### Al2GaP3 (P3m1): the volume per atom as a function of the strain along [0001] under uniaxial stress

The aim is to find the strain along [0001] under uniaxial stress at which Al2GaP3 (P3m1) has a volume per atom of 20.151 Å³, to within 0.020 Å³. Each run uses PBEsol in VASP. Runs can be performed at -1.6, -0.8, 0, +0.8 and +1.6 % and at no other settings.

The search begins at +1.6 %, which gives 20.541 Å³. The current result is too high, and stretching a crystal usually gives it more volume. This points to +0.8 % as the next setting. The run there gives 20.444 Å³. The last two runs, joined by a straight line, meet the target near -1.62 %. Of the available settings, -1.6 % is closest. It gives 20.162 Å³. The search ends here, after three runs. The result is within the tolerance.